Electronic permittivity as a criterion for choosing among crystals that contain silicon

This entry searches 10 crystals that contain silicon for an electronic permittivity of 8.64, allowing a deviation of 0.10. Each candidate is calculated separately with r2SCAN+D4 in the unnamed code. Listed below is the band gap of each candidate, as found in earlier calculations.

```
candidate        band gap (eV)
SiC (wurtzite)             2.6
Si3N4 (P31c)               5.4
SiO2 (Pa-3)                5.5
AlAgSiTe4 (I-4)            1.4
MgSiO3 (Cmcm)              6.1
AlAgSiS4 (I-4)             3.4
Si3N4 (P6_3/m)             5.0
SiC2N4 (Pn-3m)             4.8
SiS2 (Ibam)                3.2
SiS2 (C222_1)              3.0
```

The choice follows a trend seen in earlier results for crystals that contain silicon, in which a larger band gap mostly goes with a lower electronic permittivity.

The first candidate is SiC2N4, for which the electronic permittivity comes out as 2.47. Being too low, this result points to a crystal with a smaller band gap. The choice falls on AlAgSiTe4 (1.4 eV), which yields 8.58. This value agrees with the target of 8.64 within the tolerance, so this crystal is the one sought.